Strain along [001] under uniaxial stress required for a given volume per atom in ZrCu (Cmcm)

The aim is the strain along [001] under uniaxial stress giving ZrCu (Cmcm) a volume per atom of 17.669 Å³, within 0.007 Å³, found by SevenNet-0 calculations in SevenNet. Values exist only at 0, +1, +2 and +3 %, with no intermediate settings.

Initially, at +2 %, the value is 17.719 Å³. The value so far is too high. Since stretching a crystal usually gives it more volume, the next run uses 0 %, which gives 17.633 Å³.

A straight line through the last two runs reaches the target at about +0.8 %, and the nearest available setting, +1 %, gives 17.671 Å³. This is within the tolerance of the target, and the search ends.